We look for the pressure that gives Co2Pd2IrSi5 (P4mm) a volume per atom of 12.002 Å³, to within 0.020 Å³. Each run is a PBEsol calculation in VASP 6.6.1. For this search, the available settings are 0, 3, 6 and 9 GPa. Values in between cannot be calculated.

The search begins at 0 GPa, with a result of 12.325 Å³. Here the result is too high. It is known that pressure lowers the volume per atom. Following this, we try 3 GPa. It yields 12.155 Å³.

Next comes a linear estimate. The last two runs point to about 5.7 GPa. At 6 GPa, the closest setting, the result is 11.997 Å³. It meets the tolerance. In total the search took three runs.